# Target density for HfTi2WSi4 (Pm): search over the biaxial strain in the (010) plane

The density of HfTi2WSi4 (Pm) is to be brought to 7.87 g/cm³, within 0.01 g/cm³, by choice of the biaxial strain in the (010) plane. Runs at several settings are calculated with r2SCAN in VASP. Runs may be carried out at 0, +1, +2 and +3 %, and at no other settings.

At +1 %, a value of 7.79 g/cm³ is found in the first run. Because stretching a crystal usually lowers its density, a value that is too low indicates on which side the next setting should lie. The setting 0 % was taken and yielded 7.87 g/cm³. Since the tolerance is satisfied, the search stops at this point, after two runs.